**Screening maximum gaps near the Fermi level of iron-doped crystals that contain oxygen**

Search among 11 iron-doped crystals that contain oxygen for one with a maximum gap near the Fermi level of 2.1 eV, with a tolerance of 0.1 eV. The maximum gap near the Fermi level of each candidate is calculated in turn, with PBEsol in the unnamed plane-wave code. Earlier calculations already give the change in volume per atom of every candidate, listed below.

| candidate | crystal structure | defect | change in volume (%) |
|---|---|---|---|
| Bi2SeO2 | I4/mmm | Fe-doped, cell of 25 atoms | -2.1 |
| Ga2O3 | C2/m | Fe-doped, cell of 40 atoms | 0.4 |
| CrBO3 | R-3c | Fe-doped, cell of 40 atoms | -1.0 |
| BaHfSO2 | P4mm | Fe-doped, cell of 40 atoms | -1.4 |
| Mg4NiO5 | C2/m | Fe-doped, cell of 50 atoms | 0.5 |
| SnSeO4 | Pnma | Fe-doped, cell of 24 atoms | 0.3 |
| La2Ti2O7 | Cmc2_1 | Fe-doped, cell of 44 atoms | -0.7 |
| BaSrTi2O6 | Pmm2 | Fe-doped, cell of 40 atoms | -1.7 |
| Nb2O5 | C2/c | Fe-doped, cell of 28 atoms | -3.2 |
| SiO2 | P3_221 | Fe-doped, cell of 27 atoms | 2.6 |
| HfSiO4 | I4_1/amd | Fe-doped, cell of 48 atoms | 1.0 |

Within iron-doped crystals that contain oxygen, earlier results mostly pair a larger change in volume per atom with a larger maximum gap near the Fermi level. The selection follows this.

A first calculation on Fe-doped BaSrTi2O6 returns 0.7 eV. Below target, so the next pick is Fe-doped SiO2, whose change in volume per atom, 2.6 %, is larger. Result: 2.2 eV. Close enough to 2.1 eV. This crystal is the one, found after two runs.